Calculations with PET-OMat-S, run in UPET, were set up to find the pressure at which the lattice parameter a of Al2SbAs (P-4m2) reached 4.1615 Å, give or take 0.0040 Å. Only a fixed set of settings was available for the simulations: 0, 1, 2, 3 and 4 GPa.

At 0 GPa, the starting point, the result was 4.2274 Å. With the current value too high, the search drew on a basic fact: pressure usually shortens the lattice parameters. Following it, the next run was made at 1 GPa and gave 4.2040 Å. Drawing a straight line through the two latest results suggested about 2.8 GPa. The nearest setting, 3 GPa, gave 4.1616 Å. That was close enough to 4.1615 Å, and the search ended after three runs.